Search over pressure for a target lattice parameter b of ZrSnPb2O6 (Amm2)

Using PET-OMat-S in UPET, I searched for the pressure at which ZrSnPb2O6 (Amm2) has a lattice parameter b of 5.81 Å, within 0.01 Å. My runs can be set up at 0, 3, 6 and 9 GPa and nowhere else.

My first run was at 0 GPa, and the result is 5.91 Å. So far the value is too high. Since pressure usually shortens the lattice parameters, I moved to 3 GPa, which gives 5.87 Å.

That was the right direction, but not far enough. The next run, at 6 GPa, gives 5.84 Å. The linear estimate from the last two runs is about 9.0 GPa. I used 9 GPa, the nearest setting available, and it gives 5.81 Å. The result meets the target of 5.81 Å within the tolerance, so the search ends after four runs.